### Finding the share of O replaced by Se that gives SnO2 (rutile) a chosen gap between filled and empty levels

At which share of O replaced by Se does the gap between filled and empty levels of SnO2 (rutile) reach 0.43 eV, to within 0.03 eV? Calculations with PBEsol+D3(BJ) in VASP are used to find out. Before these calculations, the structures were relaxed with HSE06. Calculations can be run only at the following settings: 0, 3.12, 6.25 and 12.5 %.

Starting at 12.5 %, we obtain 0.04 eV. With the first run already at an end of the range and its value too low, there was just one direction left to go. Moving that way to 6.25 % gave 0.44 eV. This is within the tolerance of the target, and the search is complete. Between the runs, the value should equal 0.43 eV exactly at about 6.41 %, by interpolation.